The Poisson's ratio of ScIn3O6 (R3) and the share of In replaced by Al needed to hit the target

The question was what share of In replaced by Al brings the Poisson's ratio of ScIn3O6 (R3) to 0.3299, give or take 0.0030. I searched for the answer with PBEsol in VASP 6.6.1. Runs are possible only at 0, 33.3, 66.7 and 100 %.

The first calculation was at 33.3 %. It came out at 0.3162. The result fell short of the target. I needed a second point to find the direction, so I tried 100 %. That gave 0.2683. From a linear estimate based on the last two results, the target should lie near 14 %. I ran the closest available setting, 0 %, and got 0.3281. That falls within the tolerance, so I did not need further runs. It took three runs in all.